Selection from crystals of space group I-4 for a given elastic constant C33

Looking among 8 crystals of space group I-4 for an elastic constant C33 of 192.2 GPa within 4.0 GPa. Elastic constant C33 is calculated for one candidate at a time, with PET-OMAD-S+D3(BJ) in UPET. Earlier calculations give the volume per atom of each candidate:

| candidate | volume per atom (Å³) |
|---|---|
| Zn2SiGeP4 | 18.668 |
| Mg2SiSnN4 | 11.990 |
| Zn2SiGeAs4 | 21.213 |
| Si5GeC4 | 11.750 |
| GaAg2BSe4 | 20.701 |
| Zn2SiGeSb4 | 26.581 |
| BiPS4 | 21.729 |
| NaAlSi2N4 | 10.225 |

For crystals of space group I-4, earlier results link a larger volume per atom mostly to a lower elastic constant C33, which guides the next choice.

The first candidate, Zn2SiGeSb4, gives 80.0 GPa.

The value lies below the target, and a candidate with a smaller volume per atom is taken: Zn2SiGeP4 (18.668 Å³), which gives 134.1 GPa.

That is too low, so the next candidate has a smaller volume per atom: Mg2SiSnN4, with 11.990 Å³. It gives 174.8 GPa.

The result is too low, so NaAlSi2N4 follows, its volume per atom smaller at 10.225 Å³. Result 190.4 GPa.

190.4 GPa for NaAlSi2N4 meets the target of 192.2 GPa, after four runs.